On the biaxial strain in the (0001) plane required for a given minimum direct gap of GaAlN2 (P3m1)

At what biaxial strain in the (0001) plane does the minimum direct gap of GaAlN2 (P3m1) reach 2.99 eV, to within 0.01 eV? This question is addressed here by calculations with r2SCAN in VASP 6.6.1. The set of settings at which calculations were possible is limited to -1.6, -0.8, 0, +0.8 and +1.6 %.

The starting point is 0 %, for which the calculation returns 3.07 eV. This value is too high. Since a single run does not indicate in which direction to proceed, a second calculation is made at +0.8 %, which yields 3.03 eV. On a linear estimate from the last two points, the target should be reached at roughly +1.60 %. At +1.6 %, the nearest setting available, the calculation gives 2.99 eV. This lies within the tolerance around the target of 2.99 eV, and the search ends after three runs.